In this section, 9 crystals that contain tantalum were searched for one with a formation energy of -1.06 eV/atom to within 0.05 eV/atom. The runs were made one after another with HSE06 in the unnamed plane-wave code.

The volume per atom of each candidate was known from earlier calculations and is listed in the following table.

```json
[
  {"candidate": "Ta5V3N8 (Amm2)", "volume per atom (Å³)": 9.76},
  {"candidate": "TaMoSi (P-62m)", "volume per atom (Å³)": 15.11},
  {"candidate": "TaW2Mo3 (P4/mmm)", "volume per atom (Å³)": 15.91},
  {"candidate": "HfTa3CN3 (Pm-3m)", "volume per atom (Å³)": 10.87},
  {"candidate": "Zr2Ta2CN (P3m1)", "volume per atom (Å³)": 14.86},
  {"candidate": "TaN (WC type)", "volume per atom (Å³)": 10.67},
  {"candidate": "ScTaPb2O6 (I4/m)", "volume per atom (Å³)": 13.30},
  {"candidate": "TaGe (rock salt)", "volume per atom (Å³)": 17.75},
  {"candidate": "TaPd (P4/nmm)", "volume per atom (Å³)": 16.35}
]
```

The selection was guided by earlier results for crystals that contain tantalum, in which the formation energy was mostly higher where the volume per atom was larger.

The first candidate was Ta5V3N8, whose formation energy came out at -1.20 eV/atom.

Too low a value led to TaN, whose volume per atom of 10.67 Å³ was larger. The calculation gave -1.29 eV/atom.

Contrary to the rule of thumb, TaN gave a value further from the target. The volume per atom was thus not the only factor, and the search continued. As the value was below the target, HfTa3CN3 was calculated next, having a larger volume per atom, 10.87 Å³. It gave -1.08 eV/atom.

It was thus the crystal that had been looked for, with a result matching the target of -1.06 eV/atom.